## Share of Zn replaced by Mg and the density of ZnO (rock salt): locating a target value

Exercise: at which share of Zn replaced by Mg does the density of ZnO (rock salt) reach 4.962 g/cm³, within 0.200 g/cm³? We answer this with calculations using MACE-MPA-0 in MACE 0.3.16. A calculation is possible at 0, 25, 50, 75 and 100 %, but at no other setting.

Start with 75 %. The calculation returns 4.290 g/cm³. We are too low, but one run cannot show the way. The next run is at 100 %. It gives 3.471 g/cm³. Fit a straight line to the last two points. The target falls at about 54 %. So the next run is at 50 %. It gives 5.080 g/cm³. This meets the target of 4.962 g/cm³ within the tolerance. The search took three runs.